This page tracks a search among 14 crystals of space group Fm-3m. The goal is a density of 10.8 g/cm³, give or take 0.6 g/cm³. Candidates are calculated one by one with PBEsol in the unnamed plane-wave code.

We list the mean atomic mass of each candidate, which is already known.

\begin{tabular}{lr}
\hline
candidate & mean atomic mass (u) \\
\hline
CrAu7 & 179 \\
HfCoF6 & 44 \\
FeAu7 & 179 \\
CoSnF6 & 36 \\
Mg2Sc6C & 37 \\
AlRu3 & 83 \\
AlPd7 & 96 \\
Rb2SeBr6 & 81 \\
In2SiF6 & 41 \\
Cs3AlF6 & 54 \\
Ta3W & 182 \\
LaCl3 & 61 \\
Pt7Sb & 186 \\
Ca3In & 59 \\
\hline
\end{tabular}

We pick candidates using earlier results for crystals of space group Fm-3m. In that group, mean atomic masses and densities mostly rise together. We start with AlRu3. The result is 10.1 g/cm³. Below target. The next choice is CrAu7, with a higher mean atomic mass of 179 u. Its result is 17.7 g/cm³. A straight line through the last two results puts the target at a mean atomic mass of about 92 u. Of the remaining candidates, AlPd7 comes nearest (96 u). It gives 11.1 g/cm³. This crystal meets the target of 10.8 g/cm³ within the tolerance. We stop here, after three runs.